Finding the biaxial strain in the (001) plane that gives CsF (rock salt) the density we want

For CsF (rock salt), we look for the biaxial strain in the (001) plane that brings the density to 4.67 g/cm³, within 0.01 g/cm³. Each run uses PBEsol in VASP. We can only run calculations at 0, +1.5, +3 and +4.5 %, so those are the settings we have to work with.

Our first try is at 0 %, and it comes out at 4.77 g/cm³.

Right now we are too high. Here the physics helps: stretching a crystal usually lowers its density. That points us to +1.5 %, which gives 4.67 g/cm³.

That is within the tolerance, so we stop here after two runs.